Selecting among films that contain molybdenum by surface energy

The question is which of 12 films that contain molybdenum has a surface energy of 2.3 J/m², within 0.1 J/m². The surface energy is calculated with SevenNet-0 in SevenNet 0.13.0, for one candidate at a time.

Below, the mean nearest-neighbour distance of each candidate is given. All values stem from earlier calculations.

```
candidate        crystal structure    film  mean nearest-neighbour distance (Å)
TaWMo(100)                    I4mm   9.5 Å                                 2.70
MoSiGe(100)                   I4mm   4.9 Å                                 2.59
W2MoSi6(100)                  Fmmm   6.8 Å                                 2.55
WMo2(001)                     Fmmm  20.0 Å                                 2.69
MoGeO4(010)                   Cmmm  10.1 Å                                 1.91
TiMoC2(11-20)                P-6m2   3.6 Å                                 2.01
VCrMo2N4(11-20)              P-3m1   4.2 Å                                 1.98
CoMoSi(110)           half-Heusler   7.8 Å                                 2.30
NbMo2(010)                    Fmmm   4.5 Å                                 2.66
Mo2SiC(100)                 Pmn2_1   6.0 Å                                 2.11
Mo2AsP(100)                 Pmn2_1   8.2 Å                                 2.42
Ti2MoGe2(100)               P4/mbm  13.2 Å                                 2.59
```

Earlier results for films that contain molybdenum show that those with a larger mean nearest-neighbour distance mostly have a higher surface energy. This guides the choice. The first candidate is Mo2AsP(100). Its surface energy comes out as 1.3 J/m². This falls short of the target. The next crystal, WMo2(001), has a larger mean nearest-neighbour distance of 2.69 Å. Its result is 2.5 J/m². A straight line through the last two results puts the target at a mean nearest-neighbour distance of about 2.65 Å. Of the candidates left, NbMo2(010) comes nearest, at 2.66 Å. It gives 2.3 J/m². That matches the target. No further crystal needs to be checked.